**AlGaIn2Se6 (R3): strain along [0001] under uniaxial stress required for a target volume per atom**

The strain along [0001] under uniaxial stress is sought at which AlGaIn2Se6 (R3) has a volume per atom of 24.240 Å³, within 0.020 Å³, using calculations with CHGNet 0.3.0 in the chgnet package. Calculations are available only at 0, +1, +2 and +3 %.

A first calculation at 0 % gives 24.107 Å³. The result is too low, and because stretching a crystal usually gives it more volume, the search moves to +2 %, where the value is 24.287 Å³. Since the target falls between the results at 0 % and +2 %, the next run is at +1 %, which gives 24.201 Å³. Between the neighbouring settings +1 % and +2 % the value passes through the target of 24.240 Å³, but neither result is within the tolerance. Of the two, +1 % comes closest, with 24.201 Å³. Interpolating linearly, the target would be reached near +1.5 %.